Among 14 crystals that contain barium, a crystal with a formation energy of −2.89 eV/atom, within 0.10 eV/atom, is sought. Each candidate is calculated in turn with PBE using VASP. Earlier calculations give the following values of mean nearest-neighbour distance for the candidates.

| candidate | structure | mean nearest-neighbour distance (Å) |
|---|---|---|
| Ba2SnPbAs2I2 | Pmm2 | 3.040 |
| BaCu2PCl | I4mm | 2.634 |
| BaFe2As2 | I4/mmm | 2.564 |
| BaZr2SnO6 | I-42m | 2.237 |
| Ba2NbBiO6 | P4/mmm | 2.271 |
| Ba3SiSe | Pm-3m | 3.329 |
| Ba2SrSn3O9 | P4/mmm | 2.246 |
| BaCd3S4 | Pm-3m | 2.914 |
| Ba4TaGaO8 | C2/m | 2.230 |
| Ba7CaPb8O24 | Pm-3m | 2.347 |
| Ba2SrTi3O9 | Cmmm | 2.156 |
| BaTiSi3O9 | P-6c2 | 1.740 |
| BaSrCuWO6 | I-4 | 2.105 |
| Ba3Zr2TiO9 | P-3m1 | 2.222 |

In earlier results for crystals that contain barium, the formation energy is mostly higher when the mean nearest-neighbour distance is larger. This relation is used to select the next candidate. For BaCd3S4, the first candidate, the formation energy comes out as −0.70 eV/atom. The value lies above the target, so BaSrCuWO6, whose mean nearest-neighbour distance is smaller at 2.105 Å, is calculated next. It gives −2.25 eV/atom. From a straight line through the last two results, the target corresponds to a mean nearest-neighbour distance of about 1.771 Å. The nearest candidate left is BaTiSi3O9, with 1.740 Å. It gives −2.95 eV/atom. This lies inside the tolerance, which identifies this crystal as the one sought.